### Finding the share of Hf replaced by Zr that gives SrHfO3 (I4/mcm) a chosen lattice parameter a

Here the share of Hf replaced by Zr serves as the setting to be tuned. The goal is a lattice parameter a of 5.745 Å for SrHfO3 (I4/mcm), within 0.002 Å, as calculated with PBEsol in VASP 6.6.1. Only the settings 0, 25, 50, 75 and 100 % are accessible in the calculations.

A first calculation is made at 0 %. It yields 5.708 Å. The first run was made at an extreme setting. Its result was too low. This left only the settings on one side as candidates. The next choice was 50 %, which gave 5.726 Å.

A larger step in the same direction is needed. The run at 75 % gives 5.735 Å. The direction was correct, but the step was too short. At 100 %, the result is 5.744 Å. The result meets the target of 5.745 Å within the tolerance. No further run is needed, and the search ends after four runs.